Which of 13 crystals of space group C222 that contain oxygen has a density of 5.87 g/cm³, within 0.20 g/cm³? The density is computed one candidate at a time with MACE-MPA-0 in MACE 0.3.16.

For all candidates the mean atomic mass is known already:

| candidate | mean atomic mass (u) |
|---|---|
| HfSi3O8 | 32.56 |
| Zr2HfGeO8 | 46.80 |
| Hf2TiRuO8 | 52.83 |
| HfTiTa2O8 | 59.69 |
| CsRbK2Br2N2O16 | 30.85 |
| HfGe2SnO8 | 47.54 |
| Ti2NbVO8 | 30.63 |
| ZrHf2SiO8 | 50.36 |
| Sc2TaNbO8 | 40.98 |
| Hf3TiO8 | 59.28 |
| ZrPb2O6 | 66.85 |
| SiC2O6 | 16.46 |
| ZrHf3O8 | 62.89 |

The choice uses a trend from earlier results for crystals of space group C222 that contain oxygen: where the mean atomic mass is higher, the density is mostly higher too.

First up: Hf2TiRuO8, giving 6.63 g/cm³. Too high. A lower mean atomic mass should help, so HfGe2SnO8 (47.54 u) comes next and yields 6.25 g/cm³. A linear estimate from the last two points gives a mean atomic mass of about 42.25 u. Sc2TaNbO8 (40.98 u) is nearest and gives 5.01 g/cm³. A straight line through the last two results puts the target at a mean atomic mass of about 45.53 u. Closest among those left is Zr2HfGeO8 (46.80 u), which gives 5.66 g/cm³. Result: nothing found. To reach 5.87 g/cm³, the crystal would need a mean atomic mass in the range 46.80 u to 47.54 u, judging by the runs so far and the search rule. None of the candidates not yet tried lies there. The closest was Zr2HfGeO8, with 5.66 g/cm³.